The search covers 10 crystals that contain zirconium. The goal is a Debye temperature of 408 K within 10 K, calculated for each candidate in turn with MACE-MPA-0 in MACE 0.3.16. We start from known values. The next table gives the volume per atom of each candidate from earlier work.

```
candidate	volume per atom (Å³)
YbZrSi2 (Amm2)	19.602
ZrHfSiGeS8 (I-4)	19.015
Zr2Ti2MoC5 (R3m)	11.435
Ba3ZrPb2O9 (P4/mmm)	16.108
Ba3Zr2Te7 (I4/mmm)	37.459
Zr4HfCN4 (R3m)	12.276
BaZr2SnO6 (Cmcm)	15.356
ThZr2O6 (C2/m)	15.201
Zr3Ge3N8 (R3)	12.987
LiZr2InNi (Cmmm)	18.658
```

We pick candidates with a simple rule that holds for crystals that contain zirconium: a larger volume per atom usually comes with a lower Debye temperature.

For ZrHfSiGeS8, the first candidate, you obtain 334 K. The result lies below the target. You move to a smaller volume per atom and pick Ba3ZrPb2O9 (16.108 Å³), which yields 381 K. A linear estimate from the last two results points to a volume per atom near 14.438 Å³. The closest remaining candidate is ThZr2O6 (15.201 Å³), which yields 410 K. The value is close enough to 408 K, so this crystal is the answer.